Adjusting strain along [010] under uniaxial stress to reach a target volume per atom in TaW4Mo3 (Cmmm)

The aim is to find the strain along [010] under uniaxial stress that brings the volume per atom of TaW4Mo3 (Cmmm) to 16.10 Å³, to within 0.01 Å³. Each run is a calculation with EAM in LAMMPS 22 Jul 2025. Calculations are available only at -1, 0, +1 and +2 %.

The first run, at 0 %, gives 16.03 Å³. The value found up to this point is too low. Stretching a crystal usually gives it more volume, so the search moves to +2 %, where the result is 16.17 Å³.

Drawing a straight line through the last two results puts the target near +1.0 %. The run is made at +1 %, the nearest available setting, and gives 16.10 Å³. This meets the target: at +1 % the value is 16.10 Å³, close enough to 16.10 Å³. The search took three runs.